Problem: 16 point defects in crystals that contain nitrogen are candidates for a maximum gap near the Fermi level of 2.97 eV, within 0.10 eV. We calculate them one by one with PBEsol in Quantum ESPRESSO.

From earlier calculations, the candidates have the following values of distance to the site's neighbours.

```
candidate   crystal structure                                                              defect  mean distance to neighbours (Å)
La2Y2N3F3                  Pm                                                              25% Sr                            2.604
Sc2AlInN4              I4/mmm                                           S-doped, cell of 32 atoms                            2.406
ScInN2                   P2/m                                                              25% Si                            2.164
GaInN2                   P3m1                                          Si-doped, cell of 36 atoms                            2.324
InAlN2                   P3m1                     5.56% O, +1% biaxial strain in the (0001) plane                            2.094
Sc3InN4                I4/mmm                                          Pb-doped, cell of 32 atoms                            2.350
Al2Ga2InN5                R3m                                                             6.67% O                            2.027
Al5GaN6                  P3m1                                                              20% Si                            1.853
GaAlN2                  P-4m2                                           O-doped, cell of 32 atoms                            1.992
GaN                    Cmc2_1                    25% C, −1.5% biaxial strain in the (11-20) plane                            1.952
YAl2InN4                 P3m1  Si-doped, +3% biaxial strain in the (0001) plane, cell of 32 atoms                            1.837
SrSi6N8                  Imm2                                           O-doped, cell of 30 atoms                            1.680
Sc2GaInN4                P3m1                                          Sn-doped, cell of 32 atoms                            2.151
Zn2SiGeN4                  Pc                                                             12.5% S                            2.310
SiGe5N8                 F-43m                                                             3.12% C                            1.966
Si2GeN4                P2_1/m                                           S-doped, cell of 28 atoms                            2.200
```

Earlier results for point defects in crystals that contain nitrogen show distance to the site's neighbours and maximum gap near the Fermi level mostly moving in opposite directions: a larger distance to the site's neighbours, a smaller maximum gap near the Fermi level. The next candidate is chosen accordingly. First, Al5GaN6 with 20% Si. Its maximum gap near the Fermi level comes out as 2.70 eV. This is too low, so a crystal with a smaller distance to the site's neighbours comes next: Si-doped YAl2InN4, with a distance to the site's neighbours of 1.837 Å. It gives 1.09 eV. Si-doped YAl2InN4 goes the wrong way, contrary to the rule of thumb. So distance to the site's neighbours is not the whole story. We go on. To bring the value up, we choose a smaller distance to the site's neighbours. O-doped SrSi6N8 has 1.680 Å and gives 3.00 eV. This is the crystal sought, found after three runs.